Our question: among 14 crystals of space group Cmmm that contain oxygen, which one has a longitudinal speed of sound of 9.234 km/s, to within 0.100 km/s? Each candidate is calculated separately with SevenNet-l3i5 in SevenNet.

Earlier calculations give the volume per atom for every candidate, as shown in the following table.

| candidate | volume per atom (Å³) |
|---|---|
| SiGeO4 | 8.785 |
| Ba3Nb2SnO9 | 14.572 |
| ScTaO4 | 12.203 |
| Zr2HfSiO8 | 11.734 |
| Mg2ZnSnO4 | 11.731 |
| BaSrHf2O6 | 14.488 |
| Ba2SrSn3O9 | 14.420 |
| Ba2SrNb3O9 | 14.128 |
| HfSiO4 | 10.339 |
| TiSiO4 | 9.334 |
| TaInS2O2 | 17.112 |
| ZrSiO4 | 10.657 |
| Sr4TiRuO8 | 14.046 |
| KLiTa2O6 | 12.708 |

A useful pattern from earlier results: among crystals of space group Cmmm that contain oxygen, a larger volume per atom mostly comes with a lower longitudinal speed of sound. We will use this as a guide.

Starting with Zr2HfSiO8, we get a longitudinal speed of sound of 7.565 km/s.

We are below the target, so we go to SiGeO4, whose volume per atom of 8.785 Å³ is smaller. This gives 9.287 km/s.

This crystal matches the target closely enough, and the search is complete.